# Which of the crystals of space group Pmm2 that contain germanium has the wanted Young's modulus

We search 9 crystals of space group Pmm2 that contain germanium for one whose Young's modulus equals 155.4 GPa within 5.0 GPa. Each candidate in turn gets a calculation with PBEsol in VASP. Earlier calculations provide the following values of the formation energy for the candidates.

| candidate | formation energy (eV/atom) |
|---|---|
| NiIrSiGe | -0.418 |
| SiGe2Pb | 0.245 |
| Ni2SiGe | -0.389 |
| NiPtSiGe | -0.411 |
| TiVGe2 | -0.367 |
| MgGa2GeN4 | -0.592 |
| SiGe2Sn | 0.078 |
| Si11Ge | 0.006 |
| Ta2SiGe | -0.270 |

Earlier results for crystals of space group Pmm2 that contain germanium show that those with a higher formation energy mostly have a lower Young's modulus, and this guides the choice of the next candidate. The search starts with Ni2SiGe, whose Young's modulus comes out as 123.6 GPa. Too low, so we pick a crystal with a lower formation energy, namely MgGa2GeN4 at -0.592 eV/atom. It yields 227.0 GPa. A linear estimate gives a formation energy of about -0.451 eV/atom. NiIrSiGe comes nearest among the remaining candidates, with -0.418 eV/atom, and its result is 221.1 GPa. The result lies above the target. We therefore turn to NiPtSiGe, whose formation energy of -0.411 eV/atom is higher, and obtain 158.2 GPa. The crystal thus fulfils the condition, and the search ends after four runs.